Search over 12 crystals of four elements for a maximum zone-centre phonon frequency without LO shift of 356.7 cm⁻¹ within 20.0 cm⁻¹. Method: PBEsol in VASP, one candidate per run.

The table lists the mean nearest-neighbour distance of every candidate, as known from earlier calculations.

| candidate | structure | mean nearest-neighbour distance (Å) |
|---|---|---|
| Na2MgGeO4 | Pmm2 | 2.0225 |
| NaCeTi2O6 | Fm-3m | 2.0819 |
| YScAl2O6 | P-3m1 | 1.9214 |
| ZnCu2GeS4 | I-42m | 2.2680 |
| CaSn2PbO6 | P4/mmm | 2.1838 |
| HfTi2MoN4 | Pmm2 | 2.1315 |
| Ca2InSbO6 | P4/mmm | 2.1204 |
| MgGeBiN | P3m1 | 2.1492 |
| KNaAgI3 | Pmm2 | 3.0246 |
| Ga3In2SbAs4 | R3m | 2.5253 |
| Sr2ScTaO6 | Amm2 | 2.1196 |
| GaInSbP | P4mm | 2.5923 |

Among crystals of four elements, a larger mean nearest-neighbour distance has mostly gone with a lower maximum zone-centre phonon frequency without LO shift in earlier results, and the choice follows this. For CaSn2PbO6, tried first, the maximum zone-centre phonon frequency without LO shift comes out at 799.9 cm⁻¹. Above the target, so a larger mean nearest-neighbour distance is needed: GaInSbP, at 2.5923 Å, gives 287.1 cm⁻¹. Linear estimate from the last two results: mean nearest-neighbour distance about 2.5369 Å. Closest remaining: Ga3In2SbAs4 at 2.5253 Å, result 251.0 cm⁻¹. The rule of thumb fails for Ga3In2SbAs4: its result is further from the target. Mean nearest-neighbour distance does not settle it, so the search continues. Since the value falls short of the target, the next candidate should have a smaller mean nearest-neighbour distance. The choice falls on ZnCu2GeS4 (2.2680 Å), which gives 367.1 cm⁻¹. This crystal is therefore the answer, found after four runs.